For C (diamond), the share of C replaced by Si is varied until the density reaches 2.3 g/cm³, within 0.1 g/cm³. Each value comes from PET-MAD-S 1.6 in UPET. Settings available for runs: 0, 25, 50, 87.5 and 100 %. Intermediate values are not covered.

We start at 0 % and obtain 3.5 g/cm³. 25 % is tried next and gives 3.3 g/cm³. It was the only direction left, because the first run used an extreme setting and its value was too high. This moves toward the target without reaching it. Going on to 50 % gives 3.2 g/cm³. The direction was right, the step too short. At 87.5 %, further on, the result is 2.5 g/cm³. A straight line through the two latest runs hits the target near 98 %, so the next run is at 100 %. It gives 2.3 g/cm³. With this result inside the tolerance, the search is complete.